One at a time, candidates from 12 crystals that contain germanium are calculated with SevenNet-l3i5 in SevenNet, until one shows a transverse speed of sound of 2.40 km/s within 0.08 km/s.

The table below lists the mean nearest-neighbour distance of every candidate, taken from earlier calculations.

\begin{tabular}{lrr}
\hline
candidate & structure & mean nearest-neighbour distance (Å) \\
\hline
Ge9Pb & Imm2 & 2.52 \\
LuYSiGeO7 & P1 & 1.79 \\
Sr6SiGeO2 & P4/mmm & 2.75 \\
CdCu2GeTe4 & Ama2 & 2.64 \\
Cd2GeSnO6 & R3 & 2.01 \\
HfGeSn2O8 & Pm & 2.01 \\
HfSiGe2O8 & P2 & 1.84 \\
Si11Ge & P3m1 & 2.37 \\
Pt4SiGe & Pmc2\_1 & 2.45 \\
HfGeO4 & I4\_1md & 1.93 \\
CdGe2Te3 & P-3m1 & 3.01 \\
NbW3Si6Ge2 & C2/m & 2.64 \\
\hline
\end{tabular}

The choice is guided by a trend seen in earlier results for crystals that contain germanium: those with a larger mean nearest-neighbour distance mostly show a lower transverse speed of sound. Starting with LuYSiGeO7, the transverse speed of sound comes out at 3.19 km/s. To bring the value down, a crystal with a larger mean nearest-neighbour distance is chosen: Cd2GeSnO6, at 2.01 Å. It gives 3.13 km/s. That is too high, so a crystal with a larger mean nearest-neighbour distance comes next: Si11Ge, whose mean nearest-neighbour distance is 2.37 Å. It gives 4.28 km/s. With Si11Ge, the value moved the wrong way despite the rule of thumb, showing that the mean nearest-neighbour distance alone does not decide the outcome. The search continues from here. Since the value is too high, the search turns to a larger mean nearest-neighbour distance, choosing CdGe2Te3 (3.01 Å). It gives 1.71 km/s. A straight line through the last two results puts the target at a mean nearest-neighbour distance of about 2.84 Å. Among the crystals left, Sr6SiGeO2 comes nearest, at 2.75 Å, and gives 2.36 km/s. This meets the target: Sr6SiGeO2 gives 2.36 km/s. In all, five runs were needed.